The task is to pick out, from 12 crystals that contain zirconium, one that has a formation energy of −1.62 eV/atom within 0.10 eV/atom. We calculate the formation energy for a single candidate at a time with PBEsol, run in VASP.

Before we start, it helps to look at what earlier calculations tell us. The following table gives the volume per atom for each candidate.

```
candidate    structure  volume per atom (Å³)
ZrHfPdSi            Pm                  17.9
Zr2HfTiO8          I-4                  10.8
ZrW9             P-6m2                  16.5
Zr4AlN3       P6_3/mmc                  13.9
ZrHf4N5           I4/m                  11.4
ZrHfNb2O8        I-42m                  10.6
ZrSn3O6         P4/mmm                  13.7
Zr5SiSn3      P6_3/mcm                  20.7
Cs4ZrGeCl12       R-3m                  30.2
ZrHfTa2Si4        Pmm2                  16.5
ZrHf2Pb3O9          Cm                  14.2
ZrHf2TiN4         Cmmm                  11.0
```

To choose among the candidates, we rely on earlier results for crystals that contain zirconium. In those, a larger volume per atom has mostly been accompanied by a higher formation energy.

We begin with ZrHfPdSi, whose formation energy comes out as −0.71 eV/atom. This is too high, so we next try a crystal with a smaller volume per atom: Zr4AlN3, whose volume per atom is 13.9 Å³. It gives −1.61 eV/atom. With this result we have found the crystal we were after, and no further calculations are needed. In total, the search for −1.62 eV/atom took two runs.